A search over crystals that contain aluminium for a given maximum zone-centre phonon frequency without LO shift

Using MACE-MPA-0 in MACE 0.3.16, the maximum zone-centre phonon frequency without LO shift of 10 crystals that contain aluminium is calculated one at a time until one comes to 1298.28 cm⁻¹, within 10.00 cm⁻¹. We already know the mean atomic mass of all the candidates. They are listed here:

```
candidate    structure  mean atomic mass (u)
Sc3Al2BN6         C2/m                 23.64
AlIr3       Cu3Au type                150.91
AlAuS2            R-3m                 72.02
Ga3AlAs4            Cm                 66.98
AlCoMo2          F-43m                 69.45
AlInCdO4           R3m                 45.46
Ti2Al3Rh          Pmm2                 46.60
Al7NiCu4          Pmmm                 41.81
AlNi2AgTe4       I-42m                 95.33
Al2Cd3Pt3         Pmm2                122.05
```

In earlier results for crystals that contain aluminium, the ones with a higher mean atomic mass were mostly the ones whose maximum zone-centre phonon frequency without LO shift was lower, and that guided the order of the search.

Starting with AlInCdO4, the result was 635.28 cm⁻¹. That is too low, so the next candidate has a lower mean atomic mass: Sc3Al2BN6, with 23.64 u. It gave 1298.72 cm⁻¹. That matches the target of 1298.28 cm⁻¹ within the tolerance, so this is the crystal I was looking for. It took two runs to find it.